Searching crystals that contain aluminium for a target band gap

Among 10 crystals that contain aluminium, we want one whose band gap comes to 2.1 eV, within 0.2 eV. Calculations run one candidate at a time with r2SCAN in Quantum ESPRESSO. The geometries come from an earlier relaxation with PBE.

The table below lists the mean atomic mass of each candidate, which is already known.

| candidate | structure | mean atomic mass (u) |
|---|---|---|
| TiAlCoIr | Pmmm | 81.5 |
| TaAlCo2 | P4/mmm | 81.4 |
| Y2ScAlO6 | P4/mmm | 34.6 |
| TiAl2CoNi2 | P3m1 | 46.4 |
| ZnAl4CdO8 | F-43m | 29.6 |
| ScAl2BP4 | P3m1 | 29.2 |
| AlCu2Pt | Cmmm | 87.3 |
| ScAlO3 | R-3c | 24.0 |
| Al2O3 | Pnnm | 20.4 |
| AlB2 | P6/mmm | 16.2 |

Among crystals that contain aluminium, a higher mean atomic mass has mostly gone with a smaller band gap in earlier results. We use that to guide the choice. The first candidate is Al2O3, and its band gap comes out as 3.9 eV. The value lies above the target, and TiAl2CoNi2, whose mean atomic mass of 46.4 u is higher, is tried next. The result is 0.0 eV. Following a straight line through the two latest results, we aim for a mean atomic mass of about 32.4 u. That points to Y2ScAlO6 (34.6 u), which gives 2.9 eV. No candidate left to try has a mean atomic mass between 34.6 u and 46.4 u, which is where the results so far and the search rule place the wanted crystal. The search therefore ends without finding it. For reference, the closest value was 2.9 eV, for Y2ScAlO6.